The question was which of 9 point defects in crystals that contain hafnium has a maximum gap near the Fermi level of 0.964 eV, within 0.060 eV. I calculated the maximum gap near the Fermi level one candidate at a time with PBE in GPAW 26.7.0. The table below collects the distance to the site's neighbours of the candidates from earlier calculations.

| candidate | crystal structure | defect | mean distance to neighbours (Å) |
|---|---|---|---|
| HfSi2N4 | Cc | O-doped, cell of 28 atoms | 1.8131 |
| HfSn3S8 | R-3m | 12.5% Cl | 2.8166 |
| HfSnO4 | Cmmm | Al-doped, +1.6% biaxial strain in the (100) plane, cell of 24 atoms | 2.0213 |
| Hf2SnSe3S3 | – | Te-doped, sheet, cell of 27 atoms | 2.9189 |
| HfSnS4 | I-4 | Mo-doped, cell of 30 atoms | 2.2902 |
| Hf3Se2S4 | – | P-doped, sheet, cell of 27 atoms | 2.5467 |
| HfSiSn2O8 | C2/m | Ge-doped, cell of 36 atoms | 1.9541 |
| ZrHfS4 | – | 16.7% Ta, sheet | 2.4808 |
| HfO2 | rutile | 6.25% F | 2.2849 |

The guide here was a trend from earlier results for point defects in crystals that contain hafnium, in which a larger distance to the site's neighbours mostly comes with a smaller maximum gap near the Fermi level.

The first candidate was Ge-doped HfSiSn2O8, and its maximum gap near the Fermi level came out as 2.181 eV. To bring the value down, I chose Mo-doped HfSnS4, with a larger distance to the site's neighbours of 2.2902 Å, and it gave 1.276 eV. The last two results, joined by a straight line, point to a distance to the site's neighbours of about 2.4061 Å. Among those left, ZrHfS4 with 16.7% Ta is closest with 2.4808 Å. Its result was 0.987 eV. That matches the target of 0.964 eV, so the search among the crystals ended here after three runs.